### Finding the pressure that gives Cs2TeI6 (Fm-3m) a target volume per atom

Target: a volume per atom of 43.616 Å³ ± 0.300 Å³ for Cs2TeI6 (Fm-3m). The setting varied is pressure, and each run is an r2SCAN calculation in VASP. The available settings are limited to 0, 0.5, 1, 1.5 and 2 GPa.

At 0 GPa, the starting point, the result is 46.766 Å³. The current value is too high, and pressure lowers the volume per atom. The search therefore continued with 0.5 GPa, which produced 44.905 Å³. Drawing a straight line through the last two results puts the target near 0.85 GPa. At 1 GPa, the nearest setting available, the value is 43.473 Å³. This meets the target within the tolerance, and the search finished after three runs.